# Matching a desired volume per atom among crystals of space group P1

Which of 13 crystals of space group P1 has a volume per atom of 22.86 Å³, within 0.50 Å³? To find out, the volume per atom is calculated with PBEsol in VASP, one candidate at a time.

Each candidate comes with a known mean atomic mass, collected in the table below.

| candidate | mean atomic mass (u) |
|---|---|
| AlN | 20 |
| Al2SbP3 | 45 |
| TiAl3 | 32 |
| GaInAs2 | 84 |
| Zr2N | 65 |
| CaSiH6 | 9 |
| Ga7ReAs8 | 80 |
| Zn5Ru4Sn7 | 98 |
| Ga3Au10Sn3 | 158 |
| Ga3AlN4 | 37 |
| Si3Ge5 | 56 |
| W7S16 | 78 |
| Zn3In2Au3 | 127 |

Earlier results for crystals of space group P1 offer a useful guide: among them, a higher mean atomic mass mostly goes with a larger volume per atom. That pattern shapes the choice of which candidate to try. The first candidate is GaInAs2, and its volume per atom comes out at 25.50 Å³. Being too high, the result points towards a lower mean atomic mass, so Si3Ge5 is tried next. Its mean atomic mass is 56 u, and it yields 21.61 Å³. A linear estimate places the target at a mean atomic mass of around 65 u, so the next candidate is Zr2N, whose mean atomic mass is 65 u. It gives 15.74 Å³. Against expectation, Zr2N takes the value away from the target. The mean atomic mass alone cannot decide the matter, and the search goes on. Being too low, the result points towards a higher mean atomic mass, so Ga7ReAs8 is tried next. Its mean atomic mass is 80 u, and it yields 22.59 Å³. This result is close enough to the target of 22.86 Å³, which makes this crystal the one sought.